Using PBE in CP2K 2026.2, we calculate the band gap of 9 crystals of space group R3 one by one until one reaches 3.4 eV, within 0.1 eV. Previous calculations provide the formation energy of each candidate. They are listed in the table below.

```
candidate   formation energy (eV/atom)
Ni4Si3Sn                       -0.1674
LuAl3O6                        -3.0434
Li2TaPO6                       -2.3562
CsInPb2F6                      -2.2852
Ti3Nb3SnSb                     -0.2538
AlIn2N3                        -0.3537
Hf6W6Bi3Sb                      0.3079
K6NbSbSe8                      -0.9958
TiAlRuBiO6                     -1.8426
```

To choose among the candidates, we use what earlier results for crystals of space group R3 show: a higher formation energy mostly comes with a smaller band gap. The search starts with Hf6W6Bi3Sb, which gives 0.0 eV. The result falls short, and the next choice is TiAlRuBiO6, whose formation energy of -1.8426 eV/atom is lower. It yields 1.1 eV. That is too low, so the next candidate has a lower formation energy: LuAl3O6, with -3.0434 eV/atom. It gives 4.9 eV. The last two points, on a straight line, reach the target at a formation energy near -2.5694 eV/atom. The nearest candidate still untried is Li2TaPO6 (-2.3562 eV/atom), which gives 3.4 eV. With this result the search is complete, and this is the crystal that was looked for.